Our candidates are 9 films with (11-20) faces. The goal is an ionisation energy of 4.89 eV, within 0.04 eV. Each calculation uses HSE06 in the unnamed code and covers one crystal. The structures used here come from an earlier relaxation with r2SCAN.

First, the band gap of every candidate. Earlier calculations give these values:

```
candidate,crystal structure,film,band gap (eV)
Si2GeSn(11-20),R3m,"8.3 Å, H-capped",1.805
MgZn2Cd2Te5(11-20),R3m,8.9 Å,2.554
SnPbSe2(11-20),R-3m,17.3 Å,0.976
WO3(11-20),P6/mmm,12.4 Å,1.860
GaInAs2(11-20),R3m,12.5 Å,1.403
Zn5Te4Se(11-20),R3m,8.5 Å,2.675
Ga2InB2Sb5(11-20),R3m,8.2 Å,0.745
Ga3InSb2As2(11-20),P3m1,10.7 Å,1.182
ScGaCu2O4(11-20),P-3m1,7.7 Å,2.315
```

Earlier results for films with (11-20) faces link the two properties: a larger band gap mostly comes with a higher ionisation energy. This holds for films with (11-20) faces, and we use it to guide the choice.

The first candidate is WO3(11-20). Its ionisation energy comes out as 8.05 eV. That is too high. So next we pick a crystal with a smaller band gap: Ga2InB2Sb5(11-20), at 0.745 eV. It gives 4.86 eV. This is the crystal we were looking for.